Calculations with MACE-MPA-0 in MACE are used to find the biaxial strain in the (010) plane at which the strain normal to the plane of CuSn4 (Ccce) comes to 1.6 %, to within 0.3 %. Calculations are available only at -3, -1.5, +1.5 and +3 %.

A first calculation at +1.5 % yields -1.6 %. Because a crystal that is stretched in a plane usually gets thinner across it, a value that is too low points to -1.5 % as the next setting. This run gives 1.8 %.

This is within the tolerance of the target, and the search ends here. Interpolated between the calculated points, exactly 1.6 % would be attained at about -1.32 %.